The question considered here is which of 15 crystals that contain tungsten has a maximum zone-centre phonon frequency without LO shift of 587.7 cm⁻¹, within 30.0 cm⁻¹. The maximum zone-centre phonon frequency without LO shift is calculated for one candidate at a time with PBE in SIESTA 5.4.2. Earlier calculations provide the bulk modulus for every candidate. These values are given in the following table.

```
candidate	structure	bulk modulus (GPa)
LiWO3	R-3c	142
WP	WC type	237
WN	WC type	378
MnWO4	Cmmm	127
NbW3	Fm-3m	272
WO3	P6/mmm	181
TiAl6W	P4/mmm	124
AgWO3	cubic perovskite	224
WMoCO	P3m1	245
W3P2C	R32	272
W2MoO9	Cmmm	172
NbWO4	Cmmm	260
CoRu2W	P4/mmm	307
NiPtW2	Pmmm	290
HfWO4	P4/mmm	272
```

Within crystals that contain tungsten, earlier calculations show that a lower maximum zone-centre phonon frequency without LO shift mostly accompanies a higher bulk modulus. Candidates are chosen with this in mind. The first candidate is MnWO4, for which the maximum zone-centre phonon frequency without LO shift comes out as 673.1 cm⁻¹. As the result exceeds the target, the next candidate should have a higher bulk modulus. LiWO3, with 142 GPa, gives 810.6 cm⁻¹. The result for LiWO3 moved away from the target, contrary to the rule of thumb. The bulk modulus is therefore not the only factor, and the search continues. A higher bulk modulus is called for, as the last value was too high. For AgWO3, with a bulk modulus of 224 GPa, the calculation gives 595.8 cm⁻¹. For AgWO3 the result, 595.8 cm⁻¹, is within the required tolerance. The search is complete after three runs.